### Search for the biaxial strain in the (001) plane that yields a specified band gap in TiSn2Pb3O9 (Pm)

Runs at different values of the biaxial strain in the (001) plane were performed with PBEsol in VASP in order to bring the band gap of TiSn2Pb3O9 (Pm) to 1.567 eV, within 0.008 eV. Runs can be carried out at -0.8, 0, +0.8 and +1.6 % and at no other settings.

The first calculation, at +0.8 %, gives 1.679 eV.

A second run is required because the first value lies above the target and a single point does not indicate the direction. At +1.6 %, 1.569 eV is obtained.

This is within the tolerance of the target, 1.567 eV, and the search was ended after two runs.